Target effective electron mass 0.424 mₑ, tolerance 0.020 mₑ, among 14 crystals of space group P3m1 that contain sulfur. Calculations one candidate at a time, LDA in GPAW 26.7.0. The crystal structures were relaxed beforehand with PBE+D3(BJ).

Known minimum direct gap per candidate, taken from previous calculations:

\begin{tabular}{lr}
\hline
candidate & minimum direct gap (eV) \\
\hline
ZrSn4Se2S8 & 0.97 \\
Ga6In2Se5S3 & 0.57 \\
PtSnS4 & 1.35 \\
Sn3Se5S & 0.65 \\
W4SeS7 & 1.38 \\
GaInS2 & 0.71 \\
Sn4Se3S5 & 0.85 \\
W4Se3S5 & 1.25 \\
Hf3SeS5 & 1.19 \\
HfSn3Se6S2 & 0.76 \\
AlGa4In3S8 & 0.99 \\
Pt2Sn2SeS7 & 1.13 \\
Be3CS & 2.30 \\
Ga3InSe3S & 0.48 \\
\hline
\end{tabular}

Earlier results for crystals of space group P3m1 that contain sulfur show that a larger minimum direct gap mostly goes with a larger effective electron mass. This guides the choice of the next candidate.

First run on W4SeS7: 0.524 mₑ. A smaller minimum direct gap should lower the result. Candidate Pt2Sn2SeS7 (1.13 eV) gives 0.367 mₑ. Since the value is below the target, W4Se3S5 follows, with its larger minimum direct gap of 1.25 eV. It gives 0.523 mₑ. A straight line through the last two results puts the target at a minimum direct gap of about 1.17 eV. Nearest among those left: Hf3SeS5 (1.19 eV), giving 0.514 mₑ. End of search, four runs in total. By the results and the rule used to choose candidates, the minimum direct gap sought lies between 1.13 eV and 1.19 eV. No untried candidate has a minimum direct gap in this window. Closest: Pt2Sn2SeS7, with 0.367 mₑ.